For 13 crystals of space group R3m, the minimum direct gap is computed one by one with LDA (VWN) using FLEUR, until a value of 0.449 eV within 0.060 eV is found. The crystal structures were relaxed beforehand with rev-vdW-DF2. The candidates are listed below together with their known mean atomic mass.

```json
[
  {"candidate": "GeSe", "mean atomic mass (u)": 75.8},
  {"candidate": "SnBiSbTe4", "mean atomic mass (u)": 137.1},
  {"candidate": "GeSb2Te2S2", "mean atomic mass (u)": 90.8},
  {"candidate": "GeSb2Te3S", "mean atomic mass (u)": 104.4},
  {"candidate": "Ga2PCl", "mean atomic mass (u)": 51.5},
  {"candidate": "MgPbS2", "mean atomic mass (u)": 73.9},
  {"candidate": "AgBiNCl", "mean atomic mass (u)": 91.6},
  {"candidate": "Ga2PF", "mean atomic mass (u)": 47.4},
  {"candidate": "GeSb2Te3Se", "mean atomic mass (u)": 111.1},
  {"candidate": "Ga2PI", "mean atomic mass (u)": 74.3},
  {"candidate": "Ga2PBr", "mean atomic mass (u)": 62.6},
  {"candidate": "GeSb2Se4", "mean atomic mass (u)": 90.3},
  {"candidate": "ZnPbS2", "mean atomic mass (u)": 84.2}
]
```

Among crystals of space group R3m, those with a higher mean atomic mass have mostly been found to have a smaller minimum direct gap. The choice is guided accordingly. For GeSb2Te2S2, the first candidate, a minimum direct gap of 0.184 eV is calculated. Too low a value calls for a lower mean atomic mass, and GeSe, with 75.8 u, is calculated next, yielding 0.431 eV. For GeSe, 0.431 eV is found, which satisfies the target. In all, two runs were required.